Search across 8 crystals that contain indium. Target bulk modulus: 48.87 GPa ± 5.00 GPa. Each candidate is run with SevenNet-l3i5 in SevenNet. For each candidate, mean nearest-neighbour distance is already known from earlier calculations:

| candidate | mean nearest-neighbour distance (Å) |
|---|---|
| Mn6AlIn (Pm-3) | 2.288 |
| Ga4InN5 (Imm2) | 1.988 |
| AlGa2InSb4 (Cm) | 2.708 |
| In3AuP2Te2 (P-4m2) | 2.666 |
| InCdSbSe (R3m) | 2.747 |
| AlGa2InSe6 (Cm) | 2.468 |
| Sc3In2N5 (C2/m) | 2.283 |
| Al2Ga2InAs5 (Cm) | 2.505 |

Guide for the selection: in earlier results for crystals that contain indium, mean nearest-neighbour distances and bulk moduli mostly move in opposite directions.

Starting with InCdSbSe, the bulk modulus comes out as 40.70 GPa. Result too low. Next candidate AlGa2InSb4, mean nearest-neighbour distance 2.708 Å, smaller than before. Result 33.88 GPa. AlGa2InSb4 breaks the rule of thumb. Other factors besides mean nearest-neighbour distance matter here. Result too low. Next candidate In3AuP2Te2, mean nearest-neighbour distance 2.666 Å, smaller than before. Result 45.99 GPa. Target met. This crystal ends the search after three runs.